Reaching a target volume per atom for Zn5TeSe4 (I-4m2) by adjusting the biaxial strain in the (100) plane

Our task concerns Zn5TeSe4 (I-4m2). We look for the biaxial strain in the (100) plane at which its volume per atom is 23.67 Å³, within 0.06 Å³. The calculations use Stillinger-Weber and run in LAMMPS. Keep in mind that only a few settings are available. They are -2, -1, 0, +1 and +2 %.

We begin at 0 %. The first run gives 23.99 Å³. The current value is too high. Here the physics helps, since stretching a crystal usually gives it more volume. The next setting is therefore -2 %. It gives 23.39 Å³. From the last two runs, a linear estimate gives about -1.1 %. The nearest available setting is -1 %. It yields 23.68 Å³. This is within the tolerance. So the search stops here.